The aim is to identify, among 8 crystals that contain nitrogen, a crystal with an electronic permittivity within 0.10 of 4.81. The electronic permittivity is obtained with AM05 in VASP for a single candidate at a time. Structural relaxation preceded these calculations and was carried out with PBEsol. The band gap of each candidate, known from earlier calculations, is listed in the table below.

| candidate | structure | band gap (eV) |
|---|---|---|
| Al2BN3 | P6_3mc | 4.26 |
| BN | wurtzite | 4.96 |
| Mg3SiGe2P3N3 | P31m | 1.47 |
| Al2GaN3 | P6_3mc | 3.24 |
| Al2InN3 | P6_3mc | 1.33 |
| ScAl2N3 | P6_3mc | 3.20 |
| MgGePN | P3m1 | 1.37 |
| B2AsN | Cm | 1.85 |

The choice follows a trend seen in earlier results for crystals that contain nitrogen, in which a larger band gap mostly goes with a lower electronic permittivity.

Al2InN3 is calculated first and gives 5.57.

This is too high, so a crystal with a larger band gap is taken next: B2AsN, whose band gap is 1.85 eV. It gives 8.45.

Against the expected tendency, B2AsN lies further from the target. Evidently the band gap does not determine the result alone. The search proceeds. As the result exceeds the target, the next candidate should have a larger band gap. BN, with 4.96 eV, gives 4.64.

Being too low, this result points to a crystal with a smaller band gap. The choice falls on Al2BN3 (4.26 eV), which yields 4.80.

This crystal therefore meets the requirement, and the search ends.